Here the task is to find which biaxial strain in the (001) plane gives NbAlO4 (Pbcn) an in-plane stress of 9.955 GPa, within 1.000 GPa, and r2SCAN calculations in the unnamed plane-wave code do the work. Keep in mind, though, that runs are possible at -2.4, -1.2, +1.2 and +2.4 % and nowhere in between.

The first run is at −1.2 %, and it comes out at −5.347 GPa.
The value so far is too low, and since more stretching needs more tensile stress, the next setting to try is +2.4 %, which gives 9.458 GPa.
That result is within the tolerance, and the search ends.